Goal: find the biaxial strain in the (0001) plane at which the mean nearest-neighbour distance of Ta3Nb3AlPt (R3) reaches 2.6343 Å, within 0.0007 Å. Calculated with PBEsol in VASP. Settings are limited to 0, +0.75, +1.5 and +2.25 %. Other values cannot be run.

First calculation at 0 % gives 2.6301 Å.

So far the value is too low. We know that stretching a crystal usually moves its atoms apart. That points to +0.75 %, which gives 2.6342 Å.

This is within the tolerance of the target. The search ends.